Among 12 crystals of three elements, we look for a refractive index of 2.168 within 0.030, computing each candidate with LDA in VASP. The following table gives the band gap of the candidates, as obtained in earlier calculations.

| candidate | structure | band gap (eV) |
|---|---|---|
| HfSiO4 | I4_1md | 3.2 |
| Zr3HfO8 | C222 | 4.0 |
| CaZrO3 | P3m1 | 3.6 |
| AlGaO3 | R32 | 4.3 |
| MgHfO3 | P4mm | 2.0 |
| ScAlO3 | R-3c | 4.0 |
| ScInN2 | Pmmn | 1.7 |
| CaTiO3 | I4/mcm | 2.3 |
| MgBe3Te4 | P-43m | 1.9 |
| NaLi3O2 | Pn-3m | 4.2 |
| LiTaO2 | P6_3/mmc | 1.9 |
| ZrGeO4 | Cmmm | 1.4 |

Among crystals of three elements, a larger band gap has mostly gone together with a lower refractive index in earlier results, and the search makes use of this.

The first candidate is ZrGeO4, and its refractive index comes out as 2.207.

Too high. Next comes MgBe3Te4, with a larger band gap of 1.9 eV. We obtain 2.656.

The rule of thumb fails for MgBe3Te4, so more than the band gap matters here. We go on with the search. To lower the result, we pick CaZrO3, whose band gap is larger at 3.6 eV. The calculation gives 2.161.

This crystal matches the target of 2.168, and the search stops after three runs.